At which biaxial strain in the (010) plane does ZrPtSi2 (Pmn2_1) have a volume per atom of 15.53 Å³, to within 0.04 Å³? We address this with PET-OMat-S calculations in UPET 0.3.1. Runs were possible only at the settings -2.4, -1.2, 0, +1.2 and +2.4 %.

At +1.2 %, the calculation yields 16.12 Å³. The result so far is too high. It is known that stretching a crystal usually gives it more volume. The next run therefore uses −1.2 %. It gives 15.72 Å³.

Fitting a straight line to the last two runs points to about −2.3 %. We take −2.4 % as the nearest option. The result is 15.55 Å³. This is close enough to the target value of 15.53 Å³. The search therefore ends.